The task is to find which of 9 point defects in crystals that contain sulfur has a change in volume per atom of −0.59 %, within 0.09 %. The change in volume per atom is calculated for one candidate at a time with PBE+D3(BJ) in VASP 6.6.1. The following table lists the distance to the site's neighbours for each candidate, taken from earlier calculations.

```
candidate,crystal structure,defect,mean distance to neighbours (Å)
GaIn3Se2S2,R3m,"Te-doped, cell of 32 atoms",2.7872
TiSnS4,C2/m,16.7% Ga,2.4877
W2Mo2Se7S,P3m1,"Nb-doped, cell of 36 atoms",2.5647
GaInS2,P6_3mc,25% Pb,2.8536
WMoTe2S2,P3m1,25% P,2.4061
W4Se5S3,P3m1,20% Cl,2.5880
TiSnTe2S2,P3m1,"Bi-doped, cell of 24 atoms",2.6773
HfSnS4,P-3m1,"Zr-doped, cell of 24 atoms",2.5623
TaMoS4,P-6m2,6.25% As,2.6391
```

Among point defects in crystals that contain sulfur, a larger distance to the site's neighbours mostly goes with a larger change in volume per atom, according to earlier results. This guides the choice of candidates. The search starts with Te-doped GaIn3Se2S2, which gives 1.40 %. The result is too high, so the next candidate has a smaller distance to the site's neighbours: TiSnS4 with 16.7% Ga, with 2.4877 Å. It gives 0.03 %. Since the value is above the target, a crystal with a smaller distance to the site's neighbours is chosen next. This is WMoTe2S2 with 25% P, at 2.4061 Å, and it gives −0.65 %. This crystal meets the target of −0.59 %, found after three runs.